Cs2TiBr3Cl3 (R3m): finding the pressure that gives a chosen mean nearest-neighbour distance

The task is to find the pressure that gives Cs2TiBr3Cl3 (R3m) a mean nearest-neighbour distance of 2.6566 Å, to within 0.0040 Å. The mean nearest-neighbour distance is calculated with PET-OMAD-S in UPET. Runs are possible at 0, 1.5, 3 and 4.5 GPa and at no other setting.

The search starts at 0 GPa, where the value is 2.6915 Å. At this stage the value is too high. Because pressure usually brings the atoms closer together, the search moves to 3 GPa. The result is 2.6349 Å.

A straight line through the last two runs reaches the target at about 1.8 GPa. The nearest available setting is 1.5 GPa, and it gives 2.6576 Å. With this result the target is met within the tolerance. In total the search took three runs.